Search over biaxial strain in the (0001) plane for NiMoP2 (P-3m1). Goal: in-plane stress 2.010 GPa ± 0.400 GPa. Each run uses MACE-MPA-0 in MACE. Runs are available only at -1.6, -0.8, +0.8 and +1.6 %.

Starting at -0.8 %, the calculation gives -1.937 GPa. More stretching needs more tensile stress. With the value too low, the next run uses +0.8 % and gives 1.873 GPa. The target was 2.010 GPa. This result is within tolerance, and the search stops here.